# SiC (R-3m): reaching a target mean nearest-neighbour distance by varying the thickness of a film with (11-20) faces

For SiC (R-3m), the task is to find the thickness of a film with (11-20) faces at which the mean nearest-neighbour distance comes to 1.726 Å, give or take 0.002 Å. The runs were done with non-SCC DFTB in DFTB+ 25.1. Since the calculations can only be done at 4.6, 7.7, 10.8 and 13.9 Å, the question really comes down to which of these settings gets closest.

Starting at 10.8 Å, the value is 1.730 Å.

That is too high, and one run alone does not tell which way to go, so the second run is at 4.6 Å. It gives 1.660 Å.

Now the target is caught between 4.6 Å and 10.8 Å, so 7.7 Å comes next. It gives 1.725 Å.

This is close enough to the target of 1.726 Å, and the search ends after three runs.

The table below collects all of these runs, in the sequence in which they were carried out.

```
thickness (Å)  mean nearest-neighbour distance (Å)
10.8                                         1.730
4.6                                          1.660
7.7                                          1.725
```